# Finding the biaxial strain in the (11-20) plane that gives MoSe2 (P6_3/mmc) a chosen band gap

For MoSe2 (P6_3/mmc), the question is which biaxial strain in the (11-20) plane brings the band gap to 1.00 eV within 0.01 eV. Calculations with r2SCAN+D3(BJ) in VASP 6.6.1 were used to find out. The calculations were limited to the settings 0, +0.8, +1.6 and +2.4 %. Any answer therefore refers to one of these values rather than to a point in between.

At 0 %, the first calculation gives 0.96 eV. The first run used the setting at one end of the available range, and the value it gave was too low. This meant that only the settings on one side of it were left to try, so the next run used +0.8 %, which gave 1.00 eV. Since this is within the tolerance, the search stopped at this point, having taken two runs.